# Locating a target density for Al5CuIr (P-6m2) by scanning the biaxial strain in the (0001) plane

This work finds, by PBE calculations with VASP, the biaxial strain in the (0001) plane for which the density of Al5CuIr (P-6m2) equals 5.798 g/cm³ to within 0.010 g/cm³. We considered exclusively the values 0, +1.5, +3 and +4.5 %.

Starting from 0 %, the result is 6.079 g/cm³.

Physical reasoning sets the next step: stretching a crystal usually lowers its density. As the value is too high, the search continues at +1.5 % and obtains 5.983 g/cm³.

Following a straight line through the latest pair of runs points to roughly +4.4 %. The calculation at +4.5 % returns 5.793 g/cm³.

This value is within the tolerance, and the search stops here after three runs.